The question here is at which share of S replaced by Se the formation energy of WMoS4 (single layer) reaches -0.954 eV/atom, to within 0.020 eV/atom. We answer it with PBEsol calculations in Quantum ESPRESSO. The set of possible runs is fixed: 0, 25, 50, 75 and 100 %.

At 25 %, the first value obtained is -0.868 eV/atom. The value is too high, but one run alone does not tell us which way to move. A second run at 50 % gives -0.797 eV/atom. The result moved away from the target, so 0 %, in the opposite direction, is next. It yields -0.948 eV/atom. That is within the tolerance, and the search is complete.

The runs mentioned on this page are tabulated below in the sequence they were done.

```
share replaced (%),formation energy (eV/atom)
25,-0.868
50,-0.797
0,-0.948
```